The aim is to find, among 13 films with (010) faces, a crystal whose maximum atomic spin moment is 2.74 μB to within 0.09 μB. Candidates were calculated one after another using PBEsol in the unnamed code. The following table lists the density of states near the Fermi level of each candidate, taken from earlier calculations.

\begin{tabular}{lrrr}
\hline
candidate & crystal structure & film & DOS within 0.2 eV of the Fermi level (states/eV per atom) \\
\hline
FeNiB(010) & Ima2 & 10.0 Å & 0.8 \\
RbCuBr3(010) & Pbcn & 12.2 Å & 0.4 \\
Fe3NiSi2(010) & Amm2 & 3.9 Å & 0.7 \\
Al6CoNiRu4(010) & Cmmm & 12.4 Å & 0.7 \\
NbVO4(010) & P2\_1/c & 7.1 Å & 0.6 \\
Nb2Cu3O8(010) & P-1 & 14.4 Å & 0.3 \\
Co2Pd4Si3(010) & Amm2 & 10.3 Å & 0.7 \\
ZrVSe4(010) & Pc & 6.3 Å & 0.5 \\
CoCuAg2(010) & C2/m & 8.0 Å & 0.8 \\
FeCo(010) & Imma & 7.9 Å & 0.9 \\
MnW(010) & Cmm2 & 6.4 Å & 1.2 \\
MnFeP2(010) & Pmn2\_1 & 10.4 Å & 0.8 \\
Fe3NiPdPt(010) & Amm2 & 5.5 Å & 0.9 \\
\hline
\end{tabular}

Earlier results for films with (010) faces show that those with a higher density of states near the Fermi level mostly have a larger maximum atomic spin moment. This tendency guides the choice of the next candidate.

1. A first calculation on NbVO4(010) yields 1.22 μB.
2. As the result falls short of the target, the search moves to a higher density of states near the Fermi level. The next candidate, FeCo(010) (0.9 states/eV per atom), yields 2.75 μB.

This is the crystal that was looked for, and the search concludes after two runs.